### A screen of crystals that contain zinc by band gap

The goal was to find, among 15 crystals that contain zinc, a crystal with a band gap of 2.028 eV, give or take 0.090 eV. Candidates were calculated one by one with LDA in CP2K. The table below shows the formation energy for every candidate, taken from earlier calculations.

```
candidate     structure  formation energy (eV/atom)
Zn4CdTe4Se         R-3m                      -0.217
Mg2Zn3S5            R3m                      -1.120
MgZnF4           I4_1md                      -3.060
Zn5Se4S             R3m                      -0.730
CaZn2BiAs          P3m1                      -0.457
ZnCo3NiCu3        P-6m2                       0.074
Zn3Se2S            Imm2                      -0.766
MgZn2CdTe4           Pm                      -0.482
Zn2HgTe3     I2_12_12_1                      -0.209
ZnMoO4           I4_1/a                      -1.940
Zn3Ni4Si3            Pm                      -0.403
Zn5Al3             F222                       0.031
ZnS         zinc blende                      -0.946
Zn3CdTe4          P-43m                      -0.401
Zn2HgSe3     I2_12_12_1                      -0.387
```

Previous calculations on crystals that contain zinc had shown a tendency for the band gap to be smaller when the formation energy was higher. That tendency guided which candidate came next.

The first candidate was ZnCo3NiCu3, with a band gap of 0.000 eV. Too low, and the search moved to a lower formation energy, choosing Mg2Zn3S5 (-1.120 eV/atom), which gave 2.173 eV. Joining the last two results with a straight line suggested a formation energy near -1.040 eV/atom. ZnS, at -0.946 eV/atom, was the nearest remaining choice and gave 2.062 eV. This was the crystal in question, since its value lay within the tolerance of the target.